The question is which share of In replaced by Al brings the lattice parameter a of GaIn5Te3Se3 (single layer) to 6.925 Å within 0.020 Å. I calculate this with r2SCAN in GPAW 26.7.0. My calculations cover 0, 20, 60, 80 and 100 % and nothing else.

The run at 80 % comes first and gives 6.851 Å. This is below the target, and one run does not show which way to move. A second run at 100 % gives 6.795 Å.

Drawing a straight line through the last two results, I expect the target at about 54 %. At 60 %, the nearest setting, I get 6.930 Å. This result is within the tolerance, which ends the search after three runs.